Calculations with RPBE, performed with Quantum ESPRESSO, are used to establish at which biaxial strain in the (001) plane the minimum direct gap of GaP (zinc blende) comes to 1.227 eV within 0.020 eV. The settings open to calculation are restricted to -1, 0, +1 and +2 %.

A value of 1.540 eV results from the first run, at 0 %.

Because the value is too high and the direction of the required change is not yet known, a second calculation is performed at −1 %. The result is 1.586 eV.

Since the last step led away from the target, the direction is reversed and the run is made at +2 %. The result is 1.220 eV.

The tolerance is thereby met, and no further runs are needed.

By interpolation between the calculated points, exactly 1.227 eV would be obtained at about +1.96 %.